Looking for a Young's modulus of 88 GPa within 6 GPa among 10 crystals that contain aluminium, calculating one candidate at a time with PET-OMat-S in UPET. Below is the volume per atom per candidate, as found in earlier calculations.

| candidate | structure | volume per atom (Å³) |
|---|---|---|
| Al5GaIn2 | Fmmm | 19.797 |
| AlBAs2 | P-4m2 | 18.577 |
| Al2Ga2SbAs3 | R3m | 25.233 |
| AlGa2As3 | Imm2 | 23.723 |
| AlGa5As6 | P3m1 | 23.773 |
| Cr2Al | I4/mmm | 12.861 |
| Al2GaPtRu2 | Cmmm | 13.934 |
| Al2NiAg | Heusler | 14.119 |
| ZnAlSbSe | R3m | 27.099 |
| AlFe2Re | Heusler | 12.357 |

For crystals that contain aluminium, past results show volume per atom and Young's modulus mostly moving in opposite directions: a larger volume per atom, a lower Young's modulus. That steers the search.

1. We started with ZnAlSbSe. Its Young's modulus comes out at 66 GPa.
2. Too low, so we chose Al2Ga2SbAs3, with a smaller volume per atom of 25.233 Å³. It gives 87 GPa.

This one fits 88 GPa within the tolerance, so the search ends here after two runs.